Search over biaxial strain in the (11-20) plane for the volume per atom of AlInSbP (P3m1)

Target: a volume per atom of 27.47 Å³ for AlInSbP (P3m1), within 0.04 Å³. Setting varied: biaxial strain in the (11-20) plane. Method: PBEsol in VASP 6.6.1. Values are available at 0, +0.75, +1.5 and +2.25 %. Other settings have no entries.

At 0 %, the first run gives 27.22 Å³.

The value so far is too low. Since stretching a crystal usually gives it more volume, the next run uses +0.75 %. It gives 27.48 Å³.

That is within the tolerance. In total the search took two runs.

An interpolation between the runs gives exactly 27.47 Å³ at about +0.721 %.